At what biaxial strain in the (0001) plane does BaMg2Sb2 (P-3m1) reach a density of 4.480 g/cm³, to within 0.009 g/cm³? Calculations with PBE+D3 in SIESTA answer this. Any answer must be taken from the settings that can actually be run, which are -1.6, -0.8, 0, +0.8 and +1.6 %.

We start at 0 %, which gives 4.429 g/cm³.
The current value is too low. It is known that stretching a crystal usually lowers its density, so -1.6 % is the sensible next step. The run at -1.6 % gives 4.525 g/cm³.
Drawing a straight line through the last two results puts the target at roughly -0.85 %. We therefore run at -0.8 %, the closest setting available, and get 4.477 g/cm³.
That is close enough to the target of 4.480 g/cm³, and the search stops after three runs.